Which of 11 crystals of four elements has a volume per atom of 21.13 Å³, within 0.40 Å³? I calculated the volume per atom with rev-vdW-DF2 in VASP 6.6.1, one candidate at a time. For all candidates, the mean atomic mass was known beforehand. It is listed here.

```
candidate   structure  mean atomic mass (u)
TlAgTeO3         Iba2                  81.3
Hf2TeSeS2          Pm                 104.6
CaZnSnO3         P4mm                  45.4
AlInBN3          Cmcm                  32.4
ScTaSn2O6        Pmm2                  55.9
TiMoTe2Se2      P-6m2                  92.8
GaAuIN            R3m                 101.9
NbW3Se4S4          Cm                  90.7
WMoSn2Se8        Imm2                  95.7
NbW3Se6S2        P3m1                  98.5
Sc2CdSnO6       P-3m1                  41.7
```

For crystals of four elements, earlier results indicate that a higher mean atomic mass mostly goes with a larger volume per atom, and I chose the candidates with this in mind.

A first run for Sc2CdSnO6 gives 13.13 Å³. The result lies below the target, so the next candidate was NbW3Se4S4, with a higher mean atomic mass of 90.7 u. Its result is 19.56 Å³. A straight line through the last two results puts the target at a mean atomic mass of about 102.7 u. Of the remaining candidates, GaAuIN comes closest (101.9 u), and it gives 21.18 Å³. This crystal is the one I was looking for.